We have been determining, by calculation with r2SCAN in VASP, which pressure gives SnPbTeS (P4/mmm) a mean nearest-neighbour distance of 3.0561 Å to within 0.0030 Å. Our runs are restricted to 0, 1, 2 and 3 GPa, which means any answer must come from among these points.

A first run at 0 GPa yielded 3.0925 Å.

The value obtained so far was too high, and since pressure usually brings the atoms closer together, the search moved to 1 GPa, which gave 3.0728 Å.

A linear estimate from the latest two points places the target at roughly 1.8 GPa, and the run at the nearest setting, 2 GPa, returned 3.0546 Å.

Since this is within the tolerance, the search was complete.